## Among crystals that contain tin, a crystal with the wanted minimum direct gap

One candidate at a time, HSE06+D3(BJ) calculations in VASP give the minimum direct gap of 8 crystals that contain tin, with the aim of reaching 1.93 eV within 0.04 eV. Structural relaxation had been done earlier, with PBE+D3(BJ). The candidates are listed below together with their known mean atomic masses.

\begin{tabular}{lr}
\hline
candidate & mean atomic mass (u) \\
\hline
SnS2 (I-42d) & 61 \\
SnS2 (P6\_3mc) & 61 \\
CdSn5O6 (Cm) & 67 \\
MgSnO2 (P4mm) & 44 \\
SnSeS (P2\_1/m) & 77 \\
Sn3Se2S4 (Cm) & 71 \\
SnSe2 (CdI2 type) & 92 \\
SnS2 (CdI2 type) & 61 \\
\hline
\end{tabular}

Since earlier results for crystals that contain tin show that those with a higher mean atomic mass mostly have a smaller minimum direct gap, the mean atomic mass of each candidate offered a guide to where its minimum direct gap would lie.

The first candidate is SnS2 (P6_3mc), and its minimum direct gap comes out as 2.23 eV. The result is too high. Turning to a higher mean atomic mass, the next candidate is CdSn5O6 (67 u), which gives 1.91 eV. This crystal is the one that was looked for, and the search ends after two runs.